Tuning GeSnSe4 (single layer) to a set minimum direct gap through the biaxial strain in its plane

Question: at which biaxial strain in its plane does the minimum direct gap of GeSnSe4 (single layer) reach 0.49 eV, within 0.01 eV? Calculations with PBE in VASP 6.6.1 answer it. Runs are available only at 0, +0.8, +1.6 and +3.2 %.

First run: 0 %, giving 0.42 eV. The first run used the setting at the end of the range, and its value was too low. Only settings on one side remain. The next run uses +0.8 % and gives 0.45 eV.

A straight line through the last two runs reaches the target at about +1.87 %. The nearest setting available is +1.6 %. It gives 0.49 eV. This is within the tolerance. The search ends.